## TiSnPb2O6 (Pmm2): setting the strain normal to the plane by adjusting the biaxial strain in the (001) plane

The question was at which biaxial strain in the (001) plane the strain normal to the plane of TiSnPb2O6 (Pmm2) reaches 6.1 %, to within 0.4 %. I've tried to answer it with PBEsol calculations in Quantum ESPRESSO 7.5. We can run at -2.4, -1.2, +1.2 and +2.4 %, but not at anything in between or beyond those.

Starting at +2.4 %, I obtained -2.4 %. Because a crystal that is stretched in a plane usually gets thinner across it, a value that is too low tells you which side of the range to search. I therefore went to +1.2 % and got -1.3 %. That step went the right way but not far enough, so I went further, to -1.2 %, which gave 2.0 %. Since the value moved towards the target without reaching it, I carried on in the same direction to -2.4 %, which gave 6.3 %. That falls within the tolerance, so no further runs were needed.